The elastic constant C44 of 15 crystals with the Heusler structure is computed candidate by candidate at the SevenNet-l3i5 level in SevenNet until a value of 48.8 GPa within 3.0 GPa is obtained.

For each candidate, the volume per atom obtained in earlier calculations is summarised in the table below.

```json
[
  {"candidate": "ZnFe2Ru", "volume per atom (Å³)": 12.952},
  {"candidate": "CuPd2Ge", "volume per atom (Å³)": 14.352},
  {"candidate": "AlNiCu2", "volume per atom (Å³)": 12.012},
  {"candidate": "AlFe2Mo", "volume per atom (Å³)": 12.542},
  {"candidate": "Mn2FeSi", "volume per atom (Å³)": 10.979},
  {"candidate": "Ni2RuSn", "volume per atom (Å³)": 13.822},
  {"candidate": "Zn2FeSi", "volume per atom (Å³)": 14.164},
  {"candidate": "TaAgRu2", "volume per atom (Å³)": 15.949},
  {"candidate": "MnNi2Sn", "volume per atom (Å³)": 13.834},
  {"candidate": "AlNiRu2", "volume per atom (Å³)": 12.976},
  {"candidate": "Ru2SiGe", "volume per atom (Å³)": 13.314},
  {"candidate": "Ni2PdSn", "volume per atom (Å³)": 14.169},
  {"candidate": "VAlFe2", "volume per atom (Å³)": 11.621},
  {"candidate": "CoCu2Ru", "volume per atom (Å³)": 12.557},
  {"candidate": "TaAlFe2", "volume per atom (Å³)": 12.876}
]
```

Among crystals with the Heusler structure, a lower elastic constant C44 has mostly been found together with a larger volume per atom in earlier work. The selection is guided accordingly.

Calculation of the first candidate, TaAlFe2, gives 93.5 GPa. Since this result is too high, a crystal with a larger volume per atom is selected next: CuPd2Ge, with 14.352 Å³, which gives 47.0 GPa. The target of 48.8 GPa is thus met by this crystal, and no further candidates were examined.